## Choosing the strain along [100] under uniaxial stress that gives Zn2Hg2TeSe3 (Pm) a target uniaxial stress

The aim is to find the strain along [100] under uniaxial stress at which the uniaxial stress of Zn2Hg2TeSe3 (Pm) reaches 1.79 GPa within 0.20 GPa. Each run uses Stillinger-Weber in LAMMPS. Only the settings -2.4, -1.2, +1.2 and +2.4 % are available for calculation.

At -2.4 %, the first run yields -1.62 GPa. The last result was too low. The relevant physical fact is that more stretching needs more tensile stress. Accordingly, -1.2 % was chosen next. This run gave -0.85 GPa. Drawing a straight line through the last two runs gives about +2.9 %. At +2.4 %, the nearest available setting, the result is 1.73 GPa. This is within the tolerance. The search is complete.